We searched 13 crystals of space group Pm for a band gap of 0.926 eV within 0.100 eV, calculating one candidate at a time with G0W0@PBE in VASP. Structures were relaxed beforehand with PBE.

The mean atomic mass is already known for all candidates:

| candidate | mean atomic mass (u) |
|---|---|
| YScAl2N4 | 30.5 |
| MgZn2CdO4 | 41.4 |
| Al5GaSb2As3P | 58.7 |
| ScAlGaInN4 | 39.1 |
| AlGaIn2As2P2 | 67.3 |
| Al2GaBN4 | 23.8 |
| Al4Sb2AsP | 57.2 |
| Ga2InBN4 | 40.1 |
| Al3BP2N2 | 22.7 |
| Al3GaAs2P2 | 45.3 |
| Al3GaSb2AsP | 62.5 |
| ScAl2GaN4 | 28.1 |
| AlIn3As2P2 | 72.9 |

Earlier results for crystals of space group Pm show that those with a higher mean atomic mass mostly have a smaller band gap, which guides the choice.

The search begins with YScAl2N4, at 3.224 eV.

Since the value is too high, we pick Al5GaSb2As3P with its higher mean atomic mass (58.7 u) and obtain 1.225 eV.

The last two results, joined by a straight line, suggest a mean atomic mass of roughly 62.9 u. The remaining candidate nearest to it, Al3GaSb2AsP at 62.5 u, yields 0.906 eV.

This lies close enough to the target of 0.926 eV, which makes this crystal the answer.